Finding a target basal-plane phonon-limited resistivity at 300 K among crystals that contain tantalum

Among 10 crystals that contain tantalum, a basal-plane phonon-limited resistivity at 300 K of 43.8 μΩ cm (tolerance 1.0 μΩ cm) is sought. Each candidate is calculated in turn with r2SCAN using the unnamed plane-wave code. The Drude plasma energy of each candidate is known from previous calculations:

```
candidate,structure,Drude plasma energy (eV)
Ta2Al3Co,R-3m,3.4
Ta2Ru,I4/mmm,5.7
TaVN2,P-6m2,2.7
TaSi2,I4/mmm,5.9
Ta2CuW,P4/mmm,4.8
Ta3Mo2,R-3m,5.6
TaVN,P3m1,5.3
HfTaN2,P-6m2,4.5
TaAl3Ni2,P4/mmm,4.8
TiTaAlW,P4mm,3.0
```

In earlier results for crystals that contain tantalum, the basal-plane phonon-limited resistivity at 300 K is mostly lower when the Drude plasma energy is higher. This is used to choose the next candidate. First calculated: TiTaAlW, at 45.0 μΩ cm. Too high. The next choice is Ta2Al3Co, whose Drude plasma energy is higher at 3.4 eV. It yields 44.1 μΩ cm. It matches the target of 43.8 μΩ cm. Search complete after two runs.